We sought the biaxial strain in the (0001) plane at which the volume per atom of Si4Ge5Sn (R3m) reached 22.32 Å³ to within 0.06 Å³, using PBE calculations in Quantum ESPRESSO 7.5. The search was limited to the settings for which runs were possible, namely -3, -2, -1 and 0 %.

At 0 %, the first result was 23.41 Å³. The result so far was too high. It is known that stretching a crystal usually gives it more volume, so −1 % was chosen next and gave 23.03 Å³. A linear estimate from the last two runs put the target near −2.9 %, so we ran at −3 %, the closest setting available. It gave 22.31 Å³. This was within the tolerance, and the search ended after three runs.

The runs are listed below in the order in which they were done.

```
strain (%),volume per atom (Å³)
0,23.41
-1,23.03
-3,22.31
```